Among 11 crystals that contain tungsten, the task is to find one with a mean nearest-neighbour distance of 2.845 Å, within 0.030 Å. Candidates were run with PET-MAD-S 1.6 in UPET, one by one. For each candidate the mean atomic mass is already known. It is listed here.

```
candidate    structure  mean atomic mass (u)
W2Mo2Si5Ge3         Pm                 76.49
WSi2            I4/mmm                 80.00
TiAlCuW          F-43m                 80.56
AlWN2         P6_3/mmc                 59.71
WMo2            I4/mmm                125.25
Ti3WC4          I4/mmm                 46.94
TaWMo4            Cmme                124.77
Ta3W             Fm-3m                181.67
TaWN2             Imm2                 98.20
CsW2O6           Fd-3m                 66.29
ZrWO5               Pm                 50.72
```

The choice is guided by earlier results for crystals that contain tungsten. In these, crystals with a higher mean atomic mass mostly also have a larger mean nearest-neighbour distance.

1. The first candidate is TaWMo4, whose mean nearest-neighbour distance comes out at 2.726 Å.
2. Too low, so we looked for a higher mean atomic mass. The choice is WMo2, whose mean atomic mass is 125.25 u, and the result is 2.740 Å.
3. The result lies below the target. We therefore moved to a higher mean atomic mass and tried Ta3W (181.67 u), which gives 2.829 Å.

The search is finished: this is the crystal that was sought, found after three runs.